The aim of this part is to find the share of Ba replaced by Sr at which the linear thermal expansion coefficient at 300 K of Ba (bcc) reaches 25.57 ×10⁻⁶/K, to within 0.40 ×10⁻⁶/K, using PBEsol calculations in Quantum ESPRESSO. Only the settings 0, 25, 50, 75 and 100 % were available for the runs.

The first run, at 75 %, gives 23.72 ×10⁻⁶/K. This is too low, and one run alone does not show which way to go, so a second run was made at 25 %, which gives 20.18 ×10⁻⁶/K. Because the last step was in the wrong direction, 100 %, on the opposite side, was tried next, and it gives 25.62 ×10⁻⁶/K. Since this result lies within the tolerance, the search was complete after three runs. By interpolating between the runs, exactly 25.57 ×10⁻⁶/K would correspond to a setting of about 99.3 %.